# Finding the thickness of a film with (10-10) faces that gives Mg5In (P-62m) a chosen mean nearest-neighbour distance

I tried to determine the thickness of a film with (10-10) faces at which Mg5In (P-62m) reaches a mean nearest-neighbour distance of 3.118 Å, allowing a deviation of 0.001 Å. All runs were done with PBE in VASP 6.6.1. My calculations are limited to the settings 4.8, 9.6, 14.4 and 19.2 Å.

I began with a run at 19.2 Å, which gave 3.145 Å. I began with the extreme setting, but the value it gave was too high. All remaining settings lay on one side of it. With 9.6 Å I obtained 3.121 Å. The value was getting closer but had not reached the target yet. I therefore tried 4.8 Å, a bit further on, which gave 3.118 Å. So the answer is 4.8 Å, where the value is 3.118 Å. This took three runs.